# KSbSe2 (P2/c): reaching a set volume per atom by adjusting biaxial strain in the (100) plane

The question for KSbSe2 (P2/c) is at which biaxial strain in the (100) plane its volume per atom reaches 32.000 Å³, within 0.090 Å³. I am answering it with PET-MAD-S 1.6 calculations in UPET. My runs are restricted to -4.5, -3, -1.5 and 0 %.

At 0 % I get 33.177 Å³. The value so far was too high. Since stretching a crystal usually gives it more volume, I moved to -1.5 %, on the side this points to, and obtained 32.602 Å³. The linear estimate from the last two runs is about -3.1 %. At -3 %, the nearest setting I can use, the result is 31.983 Å³. This is within the tolerance, so I stopped the search after three runs.